The pressure is sought at which La2NiSnO6 (P4/mmm) has a volume per atom of 12.66 Å³, to within 0.02 Å³. The volume per atom is calculated with r2SCAN using VASP. Runs can be performed at 0, 1.5, 3, 4.5 and 6 GPa, and at no other setting.

Run 1 is made at 0 GPa and gives 12.76 Å³. It is known that pressure lowers the volume per atom. As the value was too high, the search moved to 3 GPa, and the result was 12.55 Å³. Linear estimation from the last two runs places the target near 1.4 GPa. The closest available setting, 1.5 GPa, gives 12.65 Å³. The deviation from the target is within the tolerance. The search therefore ends.